# La2Zn6Ge3 (P-62m): adjusting share of Ge replaced by Sn to reach a target lattice parameter c

This search concerns La2Zn6Ge3 (P-62m): which share of Ge replaced by Sn gives a lattice parameter c of 4.209 Å, within 0.010 Å? Each run is an r2SCAN calculation in VASP 6.6.1. We can only run the calculations at 0, 33.3, 66.7 and 100 %.

The search opens with a run at 66.7 %, which gives 4.273 Å. Since the value is too high and one run cannot tell the direction, we also run at 0 %. The result is 4.136 Å.

The linear estimate from the last two runs puts the target near 36 %. We run at 33.3 %, the closest setting available, and get 4.205 Å. That result is close enough to the target of 4.209 Å, and we stop after three runs.